The task is to find a crystal with an effective hole mass of 1.65 mₑ, within 0.06 mₑ, among 13 crystals of four elements. Each candidate is calculated separately with PBE in FLEUR MaX-R8.1. The calculations start from structures relaxed with another method, LDA. The band gap of each candidate has been calculated before. The table that follows reports these results.

\begin{tabular}{lr}
\hline
candidate & band gap (eV) \\
\hline
Cs2AgBiF6 (Fm-3m) & 2.6 \\
Cs2RbBiF6 (Fm-3m) & 4.7 \\
Zr2GeSnO8 (Immm) & 2.0 \\
CsPbBrCl2 (P4/mmm) & 1.4 \\
Rb2LiBiCl6 (P4/mmm) & 1.5 \\
Cs2InBiF6 (Fm-3m) & 1.5 \\
MgZnGe2O6 (R3) & 3.3 \\
ZnCdHgTe3 (Imm2) & 0.4 \\
Sc2AlInN4 (Pmmm) & 0.8 \\
Hf2AgIrSn2 (R3m) & 0.8 \\
AlGa2InO6 (R3) & 3.0 \\
CsPbBr2Cl (P4/mmm) & 1.4 \\
Cs2TlBiF6 (Fm-3m) & 2.5 \\
\hline
\end{tabular}

For crystals of four elements, previous results link the two properties. A larger band gap usually comes with a larger effective hole mass. This guides the choice.

Starting with CsPbBrCl2, we obtain 0.15 mₑ. Since the value is too low, the next candidate should have a larger band gap. For MgZnGe2O6 (3.3 eV), the result is 2.13 mₑ. By a linear estimate from the last two results, the target corresponds to a band gap near 2.8 eV. The closest remaining candidate is Cs2AgBiF6 (2.6 eV), which yields 0.75 mₑ. Through the two latest results we draw a straight line, which meets the target near a band gap of 3.1 eV. We take AlGa2InO6, with 3.0 eV, and obtain 1.65 mₑ. This meets the target of 1.65 mₑ within the tolerance. The crystal sought has been found after four runs.